## Solution sheet: share of Sr replaced by Ca and the lattice parameter a of Sr (hcp)

The target is a lattice parameter a of 3.851 Å for Sr (hcp), within 0.020 Å. The setting to vary is the share of Sr replaced by Ca. Each run uses PET-OMAD-S in UPET. We can run the calculation at 0, 25, 50, 87.5 and 100 % only.

The calculation at 50 % comes first. It gives 4.025 Å. This is above the target. With only one run, the direction is unclear. So we also run at 100 %. The result is 3.860 Å. This is within the tolerance. The search ends.